**Searching among copper vacancies in crystals that contain oxygen for a wanted defect formation energy**

We search among 8 copper vacancies in crystals that contain oxygen for one whose defect formation energy equals 0.596 eV to within 0.040 eV. Each candidate is calculated in turn, using PBEsol in Quantum ESPRESSO. Earlier calculations give the maximum shift of a host atom of each candidate, and these values are listed in the table below.

| candidate | crystal structure | defect | max. shift of a host atom (Å) |
|---|---|---|---|
| GaCuO2 | P6_3/mmc | Cu vacancy, cell of 31 atoms | 0.048 |
| InCuO2 | P6_3/mmc | Cu vacancy, cell of 31 atoms | 0.162 |
| Cu2O | R-3m | Cu vacancy (4-fold site), cell of 23 atoms | 0.070 |
| KCuO | I4/mmm | Cu vacancy, cell of 35 atoms | 0.281 |
| Ba2CuClO2 | R-3m | Cu vacancy, cell of 23 atoms | 0.298 |
| CuAuO | Cmme | Cu vacancy, cell of 23 atoms | 0.191 |
| GaInCu2O4 | P-3m1 | Cu vacancy, cell of 31 atoms | 0.105 |
| ScIn2Cu3O6 | C2/m | Cu vacancy (site 1 of 2), cell of 35 atoms | 0.126 |

Among copper vacancies in crystals that contain oxygen, a larger maximum shift of a host atom has mostly gone together with a higher defect formation energy in earlier results, and the search uses this to decide which candidate to try.

1. We start with the Cu vacancy in Cu2O, for which the calculation gives -0.140 eV.
2. The result falls short of the target. We therefore choose the Cu vacancy in CuAuO, with its larger maximum shift of a host atom of 0.191 Å, and the calculation gives 0.258 eV.
3. A linear estimate from the last two results places the target at a maximum shift of a host atom of roughly 0.294 Å. Among those left, the Cu vacancy in Ba2CuClO2, with 0.298 Å, is nearest, and its result is 1.921 eV.
4. That result is too high, so a crystal with a smaller maximum shift of a host atom comes next: the Cu vacancy in KCuO, whose maximum shift of a host atom is 0.281 Å. It gives 1.234 eV.

The results gathered so far, read alongside the rule that steered the search, point to a maximum shift of a host atom somewhere between 0.191 Å and 0.281 Å for the crystal we are looking for. None of the remaining candidates lies in that range, so the search stops here. Of all the crystals computed, the Cu vacancy in CuAuO came nearest, at 0.258 eV.